For C (diamond), we search for the share of C replaced by Si that gives a mean nearest-neighbour distance of 2.345 Å within 0.040 Å, calculating each setting with Tersoff in LAMMPS. Keep in mind that calculations are available only at 0, 12.5, 50, 87.5 and 100 %, so the answer has to be one of these settings.

The first run, at 50 %, gives 1.888 Å. The result falls short of the target. A second point is needed to see the trend, and at 0 % we find 1.544 Å. Moving away from the target tells us to reverse. A run at 87.5 % yields 2.092 Å.

The last step went the right way but not far enough, so we go further, to 100 %. This gives 2.351 Å. This is within the tolerance, so the search stops here. The exact target of 2.345 Å would lie at about 99.7 %, according to an interpolation between the runs.